At which biaxial strain in the (001) plane does the volume per atom of NiRuGe2 (Pmc2_1) reach 14.226 Å³, within 0.030 Å³? This is answered here by calculations with r2SCAN in VASP 6.6.1. For reference, the available settings are -1.2, 0, +1.2 and +2.4 %, and no others.

At 0 %, the first calculation yields 14.006 Å³. The value so far is too low. Since stretching a crystal usually gives it more volume, the next run moves to +1.2 %, which gives 14.214 Å³. The result meets the target within the tolerance, which ends the search after two runs.